Screening crystals of three elements for a wanted value of density

Question: which of these 17 crystals of three elements reaches a density of 4.19 g/cm³, within 0.20 g/cm³? I answer it by calculating candidates one by one with HSE06 in VASP 6.6.1. The table lists the mean atomic mass, which I already have for all candidates.

```
candidate,structure,mean atomic mass (u)
AgGaS2,P3m1,60.43
In2SbAs,P3m1,106.58
GeSn3Te4,R3m,117.39
MgAuSb,half-Heusler,114.35
HfSiS4,I4_1/amd,55.80
Sr2SnO4,I4/mmm,51.14
ZnIn2S4,P-42m,60.47
AlInO2,I4mm,43.45
TaNO,P2_1/c,70.32
Nb6AlIn,Pm-3,87.40
MgTiN2,R-3m,25.05
AuIrSe2,R-3m,136.78
CdGeN2,I-42d,53.26
GaInS2,R3m,62.17
Sc2CdO4,R3m,38.05
NaNbO3,cubic perovskite,32.78
Ca6GeO8,Fm-3m,29.41
```

Among crystals of three elements, a higher mean atomic mass has mostly gone with a higher density in earlier results, and this guides my choice.

I begin with In2SbAs and get a density of 5.57 g/cm³.

The value is too high, so the next candidate is Nb6AlIn, with a lower mean atomic mass of 87.40 u. It yields 8.18 g/cm³.

The result for Nb6AlIn moved away from the target, against the rule of thumb. So the mean atomic mass is not all that counts, and I continue the search. To bring the value down I need a lower mean atomic mass, so I calculate MgTiN2 (25.05 u) and find 4.30 g/cm³.

That matches the target of 4.19 g/cm³ within the tolerance, so I stop here.